The problem is to find the pressure at which the minimum direct gap of PbO (Pbcm) reaches 2.227 eV, within 0.010 eV. Calculations with v2-sregTM in VASP are used to answer it. The crystal structures used here had previously been relaxed with r2SCAN+rVV10. Calculations are available only at the following settings: 0, 1, 2, 3 and 4 GPa.

We begin at 0 GPa, which yields 2.396 eV. The first run was made at the extreme setting, and the value obtained is too high. Only settings on one side remain, so 1 GPa is taken next. It gives 2.304 eV. Drawing a straight line through the two most recent points, we expect the target at roughly 1.8 GPa. The closest setting we can use is 2 GPa. It gives 2.230 eV. This value is close enough to 2.227 eV, and the search is complete after three runs.